Here the biaxial strain in the (0001) plane is varied until the mean nearest-neighbour distance of Ti (hcp) lies within 0.0030 Å of 2.8715 Å. Every run uses EAM and the program LAMMPS 22 Jul 2025. It should be borne in mind that the computations are limited to -2.4, -1.6, -0.8 and 0 %.

The first run, at 0 %, gives 2.9284 Å.

As the current value is too high and stretching a crystal usually moves its atoms apart, the search moves to −1.6 %. This gives 2.8935 Å.

A straight line through the last two runs reaches the target at about −2.61 %. The nearest available setting is −2.4 %, which gives 2.8700 Å.

This lies within the tolerance, so we are finished after three runs.